For LaTaSi2O8 (I-4m2), the pressure giving a lattice parameter c of 6.0079 Å, within 0.0030 Å, is located through SevenNet-0+D3(BJ) calculations in SevenNet. Calculations can be set up at 0, 2.5, 5 and 7.5 GPa and at no other settings.

Starting at 2.5 GPa gives 5.9897 Å.

The value is too low. Since pressure usually shortens the lattice parameters, the next run uses 0 GPa, which gives 6.0087 Å.

The target is met within the tolerance, which ends the search.